We look for the biaxial strain in the (010) plane that brings the strain normal to the plane of Ti3N2O3 (Cm) to 0.8 %, with a tolerance of 0.1 %. The calculations use PBE as implemented in VASP 6.6.1. Runs can be carried out at -1, -0.5, +0.5 and +1 % but not in between or beyond these settings.

At +1 %, the starting point, the result is -0.8 %. It is well established that a crystal that is stretched in a plane usually gets thinner across it. With the current value too low, the sensible next choice is -0.5 %, and it yields 0.4 %.

A linear estimate from the last two results puts the target near -1.00 %. We therefore run at -1 %, the closest available setting, and obtain 0.8 %. This meets the tolerance, and the search ends here, having taken three runs in total.